This search targets a volume per atom of 28.36 Å³, within 0.20 Å³, for Sn2TeSe (R-3m), varying the pressure. All runs use PBE in GPAW. Runs can be performed at 0, 1.5, 3 and 6 GPa, and at no other setting.

Run 1 is made at 0 GPa and gives 30.06 Å³. It is known that pressure lowers the volume per atom. As the value was too high, the search moved to 3 GPa, and the result was 28.33 Å³.

This is within the tolerance, and the search was stopped after two runs. Interpolation between the runs gives about 2.95 GPa as the setting for exactly 28.36 Å³.